Question: at which strain along [001] under uniaxial stress does the density of TaSnSe4 (P2/m) reach 6.92 g/cm³, within 0.01 g/cm³? Calculations with PBE+D3(BJ) in VASP 6.6.1 are used to answer it. Runs are possible only at the following settings: 0, +1.5, +3 and +4.5 %.

A first calculation at 0 % gives 7.04 g/cm³. With the result too high, the search turns to the side indicated by physics: stretching a crystal usually lowers its density. Accordingly, +3 % is run next and returns 6.96 g/cm³. The last two runs define a straight line that meets the target at about +4.5 %. At +4.5 %, the nearest setting available, the result is 6.92 g/cm³. That lies within the tolerance, so no further run is needed. Total: three runs.